Target: transverse speed of sound of 3.81 km/s, tolerance 0.10 km/s, among 11 crystals of space group Pm-3m. Transverse speed of sound is computed per candidate, using PBE in VASP. For each candidate, mean nearest-neighbour distance is already known from earlier calculations:

\begin{tabular}{lr}
\hline
candidate & mean nearest-neighbour distance (Å) \\
\hline
Ba3PbSe4 & 3.2799 \\
ScIn3N4 & 2.3340 \\
ScGa3N4 & 2.1795 \\
CsK3Cl4 & 3.3076 \\
Pb4TeS3 & 3.0840 \\
Sc3InN4 & 2.2858 \\
Hf3TiN4 & 2.2397 \\
Sc3TlC & 2.4668 \\
ScAl3N4 & 2.1092 \\
Ta3MoC4 & 2.2266 \\
AlIn3N4 & 2.2947 \\
\hline
\end{tabular}

The choice follows a trend seen before in crystals of space group Pm-3m. A larger mean nearest-neighbour distance there mostly means a lower transverse speed of sound. Starting with Pb4TeS3, the transverse speed of sound comes out as 1.92 km/s. Result too low. Next candidate Sc3TlC, mean nearest-neighbour distance 2.4668 Å, smaller than before. Result 3.64 km/s. From a linear estimate, the target lies at a mean nearest-neighbour distance of about 2.4058 Å. ScIn3N4 has 2.3340 Å and yields 3.69 km/s. This lies below the target. A crystal with a smaller mean nearest-neighbour distance is tried next: AlIn3N4, at 2.2947 Å. The result is 3.84 km/s. That matches the target of 3.81 km/s, so this crystal is the answer. Search closed after four runs.